Finding a match for a given maximum zone-centre phonon frequency without LO shift in crystals of three elements

Search among 16 crystals of three elements for a maximum zone-centre phonon frequency without LO shift of 379.0 cm⁻¹, tolerance 20.0 cm⁻¹. Method: PBE in the unnamed code, one candidate per run.

From earlier calculations, the volume per atom of every candidate is known. It is listed below.

```
candidate                  volume per atom (Å³)
Zr2HfN3 (P2/m)                           12.009
SrNbO3 (cubic perovskite)                13.406
TiAl2Pt (Heusler)                        15.206
Ga2BiN3 (P3m1)                           14.513
NaGaF4 (I-4m2)                           14.121
Y3ScAu4 (Im-3m)                          22.559
Mg5ZnS6 (R3)                             22.609
GeSnPb14 (P-42m)                         42.117
Au4N3Cl3 (C2)                            19.595
Ti3Si3N8 (P-6)                           12.325
InCuSe2 (P-4m2)                          25.429
Rb2TaCl6 (Fm-3m)                         30.465
Nb2Pd3S8 (Pbam)                          21.544
TaSnS2 (P6_3/mmc)                        21.303
Zr3NbO8 (Pmm2)                           11.379
MgPbS2 (I4/mcm)                          22.263
```

Earlier results for crystals of three elements show that a larger volume per atom mostly goes with a lower maximum zone-centre phonon frequency without LO shift. This guides the choice.

We start with MgPbS2. Result: 340.1 cm⁻¹. Too low. We choose TaSnS2, with a smaller volume per atom of 21.303 Å³. It gives 376.9 cm⁻¹. This is the crystal that was looked for. The search ends after two runs.